### Finding a crystal with a chosen maximum zone-centre phonon frequency without LO shift among crystals of three elements

The task is to find, among 14 crystals of three elements, one with a maximum zone-centre phonon frequency without LO shift of 827.0 cm⁻¹ (within 20.0 cm⁻¹). Candidates are calculated one by one using PBE+D3(BJ) in VASP 6.6.1. For guidance, here is the known mean atomic mass of each candidate.

```
candidate,structure,mean atomic mass (u)
MgCdCl4,C2/m,46
MgGeO3,P4mm,29
Ti2Te3Se,P3m1,93
WMoO4,P-6m2,57
ZrSnSe4,C2/m,88
AlOF,Pmmn,21
AlBiO3,cubic perovskite,57
ZnSnO2,Imma,54
MgZnCl4,C2/m,39
W4TeSe7,P3m1,118
TiSiS2,Pmm2,35
SnSeS,P2/m,77
W2SeS3,P3m1,90
CuAgBr2,P-4m2,83
```

For crystals of three elements, the mean atomic mass and the maximum zone-centre phonon frequency without LO shift have mostly moved in opposite directions in earlier results. So we pick candidates with that in mind.

Candidate one is AlBiO3, which gives 695.6 cm⁻¹. The value falls short, so we pick MgZnCl4, with a lower mean atomic mass of 39 u. Its result is 326.5 cm⁻¹. MgZnCl4 went the wrong way, which shows that the mean atomic mass alone does not settle it. Since the result is too low, we turn to MgGeO3, which has a lower mean atomic mass (29 u). It gives 746.6 cm⁻¹. By a linear estimate, the target needs a mean atomic mass of about 27 u. Among the remaining crystals, AlOF is closest at 21 u. Its result is 825.6 cm⁻¹. This is the crystal we were looking for, so the search stops here.